This entry searches 12 crystals that contain gallium for a minimum direct gap of 1.0 eV. A deviation of 0.1 eV is accepted. Each candidate is calculated in turn with HSE06@PBE in GPAW. These calculations start from structures relaxed with PBE+D3(BJ).

For each candidate, the mean atomic mass is known in advance:

| candidate | structure | mean atomic mass (u) |
|---|---|---|
| Ga4In4Se5S3 | P3m1 | 77 |
| Ga3Se3N | P-62m | 66 |
| GaInTe2 | P3m1 | 110 |
| Ga2In6Se5S3 | P3m1 | 82 |
| GaInSe2 | C2/m | 86 |
| Ga4GeSe8 | C2/m | 76 |
| GaInSeS | P6_3mc | 74 |
| Ga8SeS7 | P3m1 | 54 |
| AlGa5N6 | P-6m2 | 38 |
| Ga8Se7S | Cm | 71 |
| Ga3In3Se4S2 | Cm | 78 |
| Ga4TeSe3 | P3m1 | 80 |

Earlier results for crystals that contain gallium show a trend. Those with a higher mean atomic mass mostly have a smaller minimum direct gap. This guides the choice of candidate. The first candidate is GaInSeS. Its minimum direct gap comes out as 1.3 eV. The target is lower. Hence Ga2In6Se5S3 is tried, whose mean atomic mass is higher at 82 u. Its value is 1.1 eV. With this result the search is complete after two runs. This crystal is the answer.